**Matching a wanted shear modulus within crystals of space group P6/mmm**

We seek a crystal among 10 crystals of space group P6/mmm with a shear modulus of 106 GPa, within 8 GPa. The shear modulus is computed for one candidate at a time. The calculations use PBEsol in Quantum ESPRESSO. From earlier calculations we have the following mean nearest-neighbour distances.

| candidate | mean nearest-neighbour distance (Å) |
|---|---|
| CaCu5 | 2.532 |
| CaZn5 | 2.647 |
| LaCu5 | 2.571 |
| HfB2 | 2.037 |
| RbC8 | 1.620 |
| LaRu3B2 | 2.326 |
| TiB2 | 1.949 |
| MnB2 | 1.890 |
| Zr | 2.950 |
| ZrB2 | 2.057 |

The choice rests on earlier results for crystals of space group P6/mmm. There, a larger mean nearest-neighbour distance mostly comes with a lower shear modulus. First candidate: CaCu5, with a shear modulus of 47 GPa. The value falls short of the target. We pick a smaller mean nearest-neighbour distance. LaRu3B2 has 2.326 Å and yields 104 GPa. This matches the target of 106 GPa. The crystal sought is found after two runs.